The question addressed here is which of 9 crystals of space group I422 has a band gap on the k-point mesh of 2.87 eV, within 0.07 eV. The band gap on the k-point mesh is calculated with PBE+U in VASP, one candidate at a time. Zero stands for any gap under 0.1 eV. Earlier calculations provide the formation energy for each candidate, as given in the following table.

| candidate | formation energy (eV/atom) |
|---|---|
| YTlNi2F8 | -2.859 |
| MgCo2F8 | -2.491 |
| CaFe2F8 | -2.919 |
| NaLuCo2F8 | -3.151 |
| CaNi2F8 | -2.451 |
| KTbCo2F8 | -3.137 |
| CaMn2F8 | -3.134 |
| BaFe2F8 | -2.918 |
| Gd10CoSnSb4 | -0.723 |

The choice is guided by earlier results for crystals of space group I422, in which those with a higher formation energy mostly have a smaller band gap on the k-point mesh. For Gd10CoSnSb4, the first candidate, the calculated band gap on the k-point mesh is 0.00 eV. With the value too low, MgCo2F8 is chosen next for its lower formation energy of -2.491 eV/atom. Its result is 2.15 eV. A straight line through the last two results puts the target at a formation energy of about -3.083 eV/atom. Of those left, CaMn2F8 comes nearest (-3.134 eV/atom), and it gives 3.30 eV. A straight line through the last two results puts the target at a formation energy of about -2.894 eV/atom. Of the remaining candidates, BaFe2F8 comes nearest (-2.918 eV/atom), and it gives 2.84 eV. This identifies the crystal sought, after four runs.